In this part we want to find which of 8 crystals of space group Imm2 has a maximum zone-centre phonon frequency without LO shift of 425.0 cm⁻¹, within 20.0 cm⁻¹. The maximum zone-centre phonon frequency without LO shift is calculated for one candidate at a time with PET-OMat-S in UPET 0.3.1.

Here are the bulk moduli of all the candidates, as found in earlier calculations.

<table>
<tr><th>candidate</th><th>bulk modulus (GPa)</th></tr>
<tr><td>Cd2HgSeS2</td><td>49</td></tr>
<tr><td>HfTi2CN2</td><td>251</td></tr>
<tr><td>TiNb3N4</td><td>300</td></tr>
<tr><td>NbW3C4</td><td>350</td></tr>
<tr><td>TiTa2IrO8</td><td>223</td></tr>
<tr><td>TiNiPt</td><td>188</td></tr>
<tr><td>MnPtTe2</td><td>70</td></tr>
<tr><td>Lu3PdPt2Bi3</td><td>88</td></tr>
</table>

Among crystals of space group Imm2, earlier results show that a higher maximum zone-centre phonon frequency without LO shift is mostly found where the bulk modulus is higher. This guided our choice.

First we calculated TiTa2IrO8: 739.0 cm⁻¹.

The value is above the target, so we picked Lu3PdPt2Bi3, which has a lower bulk modulus (88 GPa). Its result is 141.8 cm⁻¹.

From a straight line through the last two results, the target lies at a bulk modulus of about 152 GPa. The nearest candidate left is TiNiPt, with 188 GPa, giving 231.0 cm⁻¹.

So the search stops here. To reach the target of 425.0 cm⁻¹, the bulk modulus would need to lie between 188 GPa and 223 GPa, judging from our results and the rule behind the search. None of the untried candidates has a bulk modulus in that window. The nearest result came from TiNiPt, at 231.0 cm⁻¹.